The search covers 11 crystals of two elements, with the goal of a longitudinal speed of sound of 6.91 km/s within 0.10 km/s. One candidate at a time is calculated with r2SCAN, run in VASP.

The volume per atom of each candidate is already known from earlier calculations and is listed in the table below.

| candidate | structure | volume per atom (Å³) |
|---|---|---|
| TiPt3 | Cu3Au type | 15.1 |
| SiS2 | I-42d | 22.3 |
| NdS | rock salt | 24.1 |
| Sr2Si | antifluorite | 37.0 |
| V2In | I4/mmm | 15.9 |
| CaCl2 | Pbcn | 27.8 |
| RuSn2 | I4/mcm | 19.5 |
| YSe | rock salt | 23.9 |
| PaN | NiAs type | 15.3 |
| ZrO2 | P4_2/nmc | 11.3 |
| BAs | zinc blende | 13.7 |

Earlier results for crystals of two elements show that those with a larger volume per atom mostly have a lower longitudinal speed of sound. This trend guides the choice of the next candidate. We begin with Sr2Si, for which the calculation gives 4.34 km/s. As the result falls short of the target, we turn to a crystal with a smaller volume per atom, namely RuSn2 (19.5 Å³), which yields 4.85 km/s. Since the last result is too low, ZrO2 is chosen next for its smaller volume per atom of 11.3 Å³. The calculation gives 6.97 km/s. Its result matches the target of 6.91 km/s within the tolerance, so the search stops after three runs with this crystal.